We want to find the biaxial strain in the (100) plane at which Fe2CoNi (Pmmm) has a density of 8.495 g/cm³, give or take 0.020 g/cm³. To find it, we run PBEsol calculations in SIESTA. The available settings are limited to 0, +1, +2 and +3 %.

At 0 %, the first calculation yields 8.802 g/cm³.

Our current value is too high, and stretching a crystal usually lowers its density. The search therefore moves to +2 %, which gives 8.578 g/cm³.

Drawing a straight line through the last two results, we expect the target near +2.7 %. We take the closest available setting, +3 %, and get 8.489 g/cm³.

The result falls within the tolerance, so the search is finished after three runs.